We have 11 crystals of three elements and want one with a maximum zone-centre phonon frequency without LO shift of 370.68 cm⁻¹, give or take 20.00 cm⁻¹. The maximum zone-centre phonon frequency without LO shift is calculated with PET-OMAD-S, using UPET 0.3.1, for one crystal at a time.

To guide the search we use the mean atomic mass, already known for each candidate and listed below.

```
candidate  structure  mean atomic mass (u)
ScGaNi2      Heusler                 58.02
ZrTiSi2       Pmn2_1                 48.82
YGa2Pd          Cmmm                 83.69
Sc7InN8         C2/m                 33.85
AlInSe2       I4/mcm                 74.94
GaHO2         Pmn2_1                 25.68
LiTlSe2        I-42d                 92.32
InB3P4         P-43m                 33.89
Rb3Y2P3         R-3m                 65.89
LiAgSe        P4/mmm                 64.59
Ge3SeS2        P-3m1                 60.16
```

The search is guided by a trend seen in earlier results for crystals of three elements, where a higher mean atomic mass mostly goes with a lower maximum zone-centre phonon frequency without LO shift.

1. We start with GaHO2. Its maximum zone-centre phonon frequency without LO shift is 2186.29 cm⁻¹.
2. To bring the result down, we pick a crystal with a higher mean atomic mass, namely LiTlSe2 at 92.32 u. The calculation gives 357.55 cm⁻¹.

That is within the tolerance, so this crystal is the one we wanted.